### Choosing among crystals of two elements to match a set maximum zone-centre phonon frequency without LO shift

The question here is which of 13 crystals of two elements has a maximum zone-centre phonon frequency without LO shift of 684.07 cm⁻¹, to within 20.00 cm⁻¹. We calculate the maximum zone-centre phonon frequency without LO shift for one candidate at a time with AM05 in SIESTA. From previous calculations, the mean nearest-neighbour distance of each candidate is as follows.

```
candidate           mean nearest-neighbour distance (Å)
PbBr2 (rutile)                                   3.0398
AlSb (Pa-3)                                      2.6559
AgMo (P4/mmm)                                    2.6449
TaMo (CsCl type)                                 2.7691
TaV2 (cubic Laves)                               2.6408
MgPd (CsCl type)                                 2.7331
InF3 (R-3c)                                      2.1030
FeBr2 (rutile)                                   2.5465
SrLa (R-3m)                                      3.8482
Cu3N (ReO3 type)                                 1.8929
WMo2 (CdI2 type)                                 2.7168
InTe (rock salt)                                 3.0987
InN (zinc blende)                                2.1777
```

Previous results for crystals of two elements point to a trend: a larger mean nearest-neighbour distance mostly comes with a lower maximum zone-centre phonon frequency without LO shift. The search follows this trend.

1. For InF3, the first candidate, the calculated maximum zone-centre phonon frequency without LO shift is 560.77 cm⁻¹.
2. This is below the target, so we move to a crystal with a smaller mean nearest-neighbour distance, namely Cu3N (1.8929 Å), which gives 676.50 cm⁻¹.

That makes this the crystal we were after, and the search is complete.